The in-plane stress of TiNiO3 (R3c) as a function of biaxial strain in the (0001) plane: locating the target

For TiNiO3 (R3c), we are looking for the biaxial strain in the (0001) plane that gives an in-plane stress of 3.22 GPa within 0.70 GPa. Each run is a PET-OMat-S calculation in UPET 0.3.1. The available settings are -2, -1, +1 and +2 %, and nothing in between can be run.

The first run, at -1 %, gives -3.32 GPa. Our current value is too low, and more stretching needs more tensile stress. That tells us which side to search, so the next setting was +2 %, giving 6.30 GPa. From the last two points, a straight line hits the target at roughly +1.0 %. The closest setting on offer is +1 %, with a result of 3.25 GPa. This is close enough to the target of 3.22 GPa, and we stop after three runs.

All runs from this round are collected below, oldest first.

```
strain (%)  in-plane stress (GPa)
-1                          -3.32
2                            6.30
1                            3.25
```